Which of 12 crystals of three elements has a band gap of 2.694 eV, within 0.100 eV? To answer this, WC calculations are run in FLEUR MaX-R8.1 on one candidate after another. The geometries were taken from an earlier relaxation with HSE06.

The table below lists the candidates together with their mean atomic mass, which is already known.

| candidate | mean atomic mass (u) |
|---|---|
| Sn4Se5S3 (Cm) | 80.5 |
| YCuO2 (R-3m) | 46.1 |
| SnSiO4 (P321) | 35.1 |
| SnSiO4 (P6_3) | 35.1 |
| Cd2SeO (P-4m2) | 79.9 |
| MgCdS2 (P-4m2) | 50.2 |
| MgSiO3 (Cmcm) | 20.1 |
| SiPb6O8 (F-43m) | 93.3 |
| AlCuSe2 (P6_3/mmc) | 62.1 |
| SrCdO2 (P4/mmm) | 58.0 |
| AlBN2 (R3m) | 16.5 |
| SnPbO3 (I4/mcm) | 74.8 |

Earlier results suggest a useful rule for crystals of three elements: where the mean atomic mass is higher, the band gap is mostly smaller. The search followed this rule in choosing candidates.

1. For SnSiO4 (P6_3), the first candidate, the band gap is 3.236 eV.
2. This is too high, so a crystal with a higher mean atomic mass is tried next: YCuO2, whose mean atomic mass is 46.1 u. It gives 2.633 eV.

This crystal is therefore the one that was sought, found after two runs.